# Searching among crystals that contain nitrogen for a given mean nearest-neighbour distance

The task is to find, among 11 crystals that contain nitrogen, one whose mean nearest-neighbour distance is 1.78 Å within 0.01 Å. Candidates are calculated one by one with revPBE+D3(BJ), using SIESTA. For every candidate the mean atomic mass is known in advance. The values are given below.

```json
[
  {"candidate": "ZnGeN2", "structure": "P3m1", "mean atomic mass (u)": 41.5},
  {"candidate": "ZnSiN2", "structure": "P3m1", "mean atomic mass (u)": 30.4},
  {"candidate": "Si3N4", "structure": "I-43d", "mean atomic mass (u)": 20.0},
  {"candidate": "La2SnS2N2", "structure": "P-6m2", "mean atomic mass (u)": 69.8},
  {"candidate": "AlIn2N3", "structure": "Cmc2_1", "mean atomic mass (u)": 49.8},
  {"candidate": "MgSnN2", "structure": "R3m", "mean atomic mass (u)": 42.8},
  {"candidate": "ZnGeN2", "structure": "Pna2_1", "mean atomic mass (u)": 41.5},
  {"candidate": "ZnSnN2", "structure": "Pna2_1", "mean atomic mass (u)": 53.0},
  {"candidate": "ZnSnN2", "structure": "P3m1", "mean atomic mass (u)": 53.0},
  {"candidate": "Sn3N4", "structure": "P6_3/m", "mean atomic mass (u)": 58.9},
  {"candidate": "H4NF", "structure": "P6_3mc", "mean atomic mass (u)": 6.2}
]
```

Previous results for crystals that contain nitrogen indicate that a higher mean atomic mass mostly comes with a larger mean nearest-neighbour distance. Candidates are chosen with this in mind. Calculated first, H4NF has a mean nearest-neighbour distance of 1.16 Å. Since the value falls short of the target, the search moves to ZnGeN2 (P3m1), whose mean atomic mass of 41.5 u is higher. Its result is 1.89 Å. Being too high, the value points to a lower mean atomic mass. Accordingly, ZnSiN2 (30.4 u) is calculated next, giving 1.78 Å. The crystal sought is therefore this one, found within the tolerance of the target after three runs.